For Si3Ge5C2 (R3m), the density of states near the Fermi level should reach 0.144 states/eV per atom, give or take 0.004 states/eV per atom. The setting varied is the biaxial strain in the (0001) plane, and each run uses PBE in CP2K 2026.2. Before these calculations, all structures had been relaxed with PBEsol. Runs are available only at the following settings: -3, -1.5, 0, +1.5 and +3 %.

The search starts at 0 %, which gives 0.124 states/eV per atom. Since the result lies below the target and one run says nothing about the trend, a second run is made at -1.5 %. It yields 0.142 states/eV per atom. That falls within the tolerance, which completes the search in two runs.